# Screening crystals that contain strontium by volume per atom

Using r2SCAN in VASP, the volume per atom was calculated for one candidate at a time, to find which of 10 crystals that contain strontium reaches 98.07 Å³, within 1.00 Å³. We already know the mean atomic mass for all candidates, as shown below.

```json
[
  {"candidate": "Cs3Sr (Cu3Au type)", "mean atomic mass (u)": 121.59},
  {"candidate": "BaSrSi (half-Heusler)", "mean atomic mass (u)": 84.35},
  {"candidate": "SrCaTe2 (P4/mmm)", "mean atomic mass (u)": 95.72},
  {"candidate": "Sr2LuFeO6 (Fm-3m)", "mean atomic mass (u)": 50.20},
  {"candidate": "SrGaGeH (P3m1)", "mean atomic mass (u)": 57.75},
  {"candidate": "BaSrZrTiO6 (Pm)", "mean atomic mass (u)": 46.00},
  {"candidate": "Ba3SrNb2O9 (P6_3/mmc)", "mean atomic mass (u)": 55.29},
  {"candidate": "BaSrCo2O6 (P4/mmm)", "mean atomic mass (u)": 43.88},
  {"candidate": "Sr2MnWO6 (Fm-3m)", "mean atomic mass (u)": 51.00},
  {"candidate": "Sr2PdSe3 (Immm)", "mean atomic mass (u)": 86.43}
]
```

Earlier data on crystals that contain strontium point the way here. Those with a higher mean atomic mass mostly show a larger volume per atom.

The first candidate is BaSrZrTiO6, whose volume per atom comes out at 13.63 Å³. That is too low, so a crystal with a higher mean atomic mass comes next: Cs3Sr, with a mean atomic mass of 121.59 u. It gives 98.00 Å³. The search is finished: this is the crystal that was sought, found after two runs.